Selecting from films that contain iron a crystal of given maximum atomic spin moment

The question here is which of 10 films that contain iron has a maximum atomic spin moment of 2.1 μB, within 0.1 μB. The maximum atomic spin moment is calculated with LDA in Quantum ESPRESSO, for one candidate at a time.

The mean nearest-neighbour distance of each candidate is already known from earlier calculations and is listed in the following table.

| candidate | crystal structure | film | mean nearest-neighbour distance (Å) |
|---|---|---|---|
| FeNiB2(010) | Amm2 | 8.4 Å | 1.910 |
| Fe3CoNiPd(010) | Amm2 | 5.3 Å | 2.417 |
| Al2Fe4Ni3(10-10) | – | 10 Å, Al at the surface | 2.349 |
| Fe2Ni(10-10) | – | 10 Å, Fe at the surface | 2.312 |
| FeNi3(111) | Cu3Au type | 4.0 Å | 2.358 |
| FeB(001) | Pnma | 3.9 Å | 1.848 |
| VAlFeCo(110) | F-43m | 4.0 Å | 2.242 |
| Fe2CoCu(110) | Pmmm | 6.0 Å | 2.391 |
| FeNi4(001) | Immm | 6.1 Å | 2.351 |
| Fe2Au3(111) | – | 12 Å, Fe at the surface | 2.664 |

Earlier results for films that contain iron show that those with a larger mean nearest-neighbour distance mostly have a larger maximum atomic spin moment as well, and this guides the choice among the candidates.

1. The search starts with Fe3CoNiPd(010), and the result is 2.9 μB.
2. To bring the result down, a crystal with a smaller mean nearest-neighbour distance is chosen, namely VAlFeCo(110) at 2.242 Å, and it yields 0.0 μB.
3. Taking the last two results as lying on a straight line, one expects the target near a mean nearest-neighbour distance of 2.369 Å. We therefore calculate FeNi3(111), whose mean nearest-neighbour distance of 2.358 Å is the closest left, and obtain 2.7 μB.
4. A straight line through the last two results puts the target at a mean nearest-neighbour distance of about 2.332 Å. Of the candidates left, Al2Fe4Ni3(10-10) comes nearest, with 2.349 Å, and it gives 2.2 μB.

With this value inside the tolerance, the crystal in question has been found.